We looked among 9 crystals that contain arsenic for one whose minimum direct gap came to 1.248 eV, within 0.060 eV, calculating one candidate after another with PBE+D4 in CP2K. The table below shows the formation energy for every candidate, taken from earlier calculations.

| candidate | formation energy (eV/atom) |
|---|---|
| Al2SbAs (P3m1) | -0.220 |
| Al3AsP2 (I-4m2) | -0.548 |
| Ga4As2PN (I-4) | -0.321 |
| Ga3AsP2 (I-4m2) | -0.381 |
| Al2AsP (R3m) | -0.509 |
| AlGaSbAs (R3m) | -0.183 |
| In3AsP2 (I-4m2) | -0.190 |
| Al2AsP (P-4m2) | -0.510 |
| Al3InSb2As2 (Amm2) | -0.188 |

Previous calculations on crystals that contain arsenic had shown a tendency for the minimum direct gap to be smaller when the formation energy was higher. That tendency guided which candidate came next.

The search began with Al3InSb2As2, which gave 0.360 eV.

The value was too low, pointing to a lower formation energy. The next candidate, Ga3AsP2 with -0.381 eV/atom, gave 1.233 eV.

This crystal met the target, and the search ended there.